Among 14 crystals that contain cadmium, the aim is one with a formation energy of -0.9033 eV/atom, within 0.0400 eV/atom. Candidates are calculated one after another with PBE in the unnamed plane-wave code. The candidates and their known mean atomic masses are as follows.

| candidate | structure | mean atomic mass (u) |
|---|---|---|
| MgCdTe2 | I-42d | 98 |
| MnCdTe2 | P4/mmm | 106 |
| Cd2SnSe3 | P-3m1 | 97 |
| CdSnTe3 | R3m | 123 |
| CdSn4Te4Se | I4mm | 118 |
| Be2CdHgS4 | P3m1 | 57 |
| Zn2Cd2SeS3 | Amm2 | 66 |
| ZnCd2Ag | Heusler | 100 |
| VCrCd2Pt2 | R3m | 120 |
| CdAg2GeSe4 | I-42m | 90 |
| HgCdTe2 | P-4m2 | 142 |
| MgZnCd2S4 | Amm2 | 55 |
| SrCdPF | P4/nmm | 63 |
| CdFe3O4 | Fmmm | 43 |

Earlier results for crystals that contain cadmium show that those with a higher mean atomic mass mostly have a higher formation energy. I used this to choose the candidates.

Zn2Cd2SeS3 comes first. The calculation gives -0.7000 eV/atom.

Too high. I moved to a lower mean atomic mass with MgZnCd2S4 (55 u), which gives -0.8544 eV/atom.

The result is above the target, so I took CdFe3O4, with a lower mean atomic mass of 43 u. It gives -0.8782 eV/atom.

This is the crystal I was looking for, so the search ends here.